Setting the biaxial strain in the (11-20) plane to obtain a target mean nearest-neighbour distance for YGa2 (P6/mmm)

Using UPET and PET-OMAD-S, we look for the biaxial strain in the (11-20) plane at which the calculated mean nearest-neighbour distance of YGa2 (P6/mmm) equals 2.598 Å, allowing a deviation of 0.002 Å. For this task, the runs have been set up at -2.25, -1.5, -0.75 and 0 % and at no other settings.

As a starting point we take 0 %, and the result is 2.646 Å. Our current result is too high, and we know that stretching a crystal usually moves its atoms apart. This tells us which side of the range to search, and the next run, with −0.75 %, gives 2.630 Å.

If we draw a straight line through the two most recent results, it meets the target near −2.25 %. We therefore run at −2.25 %, the closest setting we can use, and get 2.599 Å. Since the value now falls within the tolerance, no further runs are needed, and the search finishes after three runs.